### The mean nearest-neighbour distance of crystals that contain silicon and a search for a set value

Which of 11 crystals that contain silicon has a mean nearest-neighbour distance of 2.61 Å, within 0.03 Å? The mean nearest-neighbour distance is calculated with MACE-MPA-0 in MACE 0.3.16, one candidate at a time. The table below lists the mean atomic mass of every candidate, known beforehand.

```
candidate      structure  mean atomic mass (u)
Sr4AlGa3Si4H4       P3m1                    44
YMnSi             P4/nmm                    57
ZrSi                Cmmm                    60
TiSi2SnC2           P3m1                    41
W2Mo2Si5Ge3         Amm2                    76
Si3C                P3m1                    24
Co2NiRuSi8           R3m                    42
Y2WSiO8              I-4                    43
Co2PtSi6            Immm                    53
MgSiO3            P2_1/c                    20
LaTaSi2O8            I-4                    42
```

The choice of candidate rests on a trend from earlier results for crystals that contain silicon. Those with a higher mean atomic mass mostly show a larger mean nearest-neighbour distance.

1. We start with ZrSi and obtain 2.72 Å.
2. Above the target: the next choice is YMnSi, with a lower mean atomic mass of 57 u, giving 2.61 Å.

YMnSi reaches the target, at 2.61 Å, after two runs in total.